The question was at which biaxial strain in the (0001) plane the density of Al2Ga3Sb5 (R3m) would be 4.648 g/cm³, with a tolerance of 0.020 g/cm³. It was answered by runs with PET-MAD-S 1.6 in UPET. The runs were restricted to the following settings: 0, +1.5, +3 and +4.5 %.

The search began at 0 %, where the calculation gave 4.966 g/cm³. The result up to this point was too high. Because stretching a crystal usually lowers its density, the setting was changed to +3 %. This gave 4.748 g/cm³. The straight line through the two most recent results crossed the target near +4.4 %. At +4.5 %, the nearest available setting, the result was 4.637 g/cm³. The target of 4.648 g/cm³ was thereby met within the tolerance, and the search ended after three runs.